Which of these 12 gallium-doped crystals has a substitution energy of 2.27 eV, within 0.10 eV? We calculate the substitution energy for one candidate at a time, using MACE-MPA-0 in MACE 0.3.16.

Earlier calculations give us the change in volume per atom of every candidate, listed here:

```
candidate    crystal structure                                                               defect  change in volume (%)
ZnGeO3                     R-3                                           Ga-doped, cell of 40 atoms                   0.3
Si3SnC4                  P-43m                                           Ga-doped, cell of 64 atoms                  -0.8
Si5GeN8                    I-4                                           Ga-doped, cell of 28 atoms                   1.6
Co3PtSi4                    R3                                           Ga-doped, cell of 32 atoms                   2.3
AgSn2                 fluorite                                           Ga-doped, cell of 24 atoms                  -1.4
ThTc2Si2                I4/mmm  Ga-doped, +1.6% biaxial strain in the (001) plane, cell of 25 atoms                   1.0
Ti4Al2CN                 P-3m1                                           Ga-doped, cell of 32 atoms                  -0.2
Ru4SiGe3                    R3                                           Ga-doped, cell of 32 atoms                   0.3
AlNi                 CsCl type                                           Ga-doped, cell of 32 atoms                   0.2
ZnCd4Te4Se               I-4m2                                           Ga-doped, cell of 50 atoms                  -0.6
ZnCuAgSnTe4                I-4                                           Ga-doped, cell of 40 atoms                   0.4
Nb3Ge                    Pm-3n                                           Ga-doped, cell of 32 atoms                   0.2
```

Earlier results for gallium-doped crystals show that those with a larger change in volume per atom mostly have a higher substitution energy. We use this to guide our choice.

1. First we calculate Ga-doped ZnGeO3 and get a substitution energy of 0.56 eV.
2. Too low. So we look for a larger change in volume per atom and choose Ga-doped Si5GeN8, at 1.6 %. Its result is 2.21 eV.

So this is the crystal we were looking for, and the search stops here after two runs.